## Finding the biaxial strain in the (001) plane that sets the minimum direct gap of SrTe (rock salt)

Task: find the biaxial strain in the (001) plane at which SrTe (rock salt) has a minimum direct gap of 3.275 eV, within 0.006 eV. The runs use HSE06@PBE in GPAW 26.7.0. The crystal structures were relaxed beforehand with a different method, PBEsol. Runs are possible only at -1.5, 0, +1.5 and +3 %.

Start at 0 %. The result is 3.236 eV. The value is below the target. The direction is not yet known. A second run at +1.5 % gives 3.256 eV. From the last two runs, a straight line puts the target at about +2.9 %. The nearest setting is +3 %. There we get 3.271 eV. This meets the target 3.275 eV. No further runs are needed.